Which of the 11 crystals that contain titanium has a transverse speed of sound within 0.100 km/s of 6.212 km/s? I calculated the candidates in turn with PBE, using GPAW 26.7.0. The table below gives the volume per atom of the candidates, taken from earlier calculations.

| candidate | structure | volume per atom (Å³) |
|---|---|---|
| ZrTiPb2O6 | P4/mmm | 13.6 |
| TiTl2As2S6 | P-3 | 25.4 |
| MgTiSe3 | R-3 | 22.6 |
| TiAs | P6_3/mmc | 17.5 |
| TiNbRu2 | Heusler | 15.3 |
| Ti4C3N | Pm-3m | 10.0 |
| Ba2ZrTiO6 | P4mm | 14.3 |
| Sr2ZrTiO6 | Fm-3m | 13.3 |
| TiAs | zinc blende | 23.9 |
| SrTi2PbO6 | Pmm2 | 13.9 |
| TiP | rock salt | 15.6 |

The choice of the next candidate is guided by earlier results for crystals that contain titanium, in which a larger volume per atom mostly coincided with a lower transverse speed of sound.

1. For the first candidate, SrTi2PbO6, the transverse speed of sound comes out as 2.574 km/s.
2. The value is too low. Moving to a smaller volume per atom, the next candidate was Ti4C3N, with 10.0 Å³, and it gave 6.244 km/s.

This crystal is accordingly the one that was being looked for, and no further candidates need to be examined.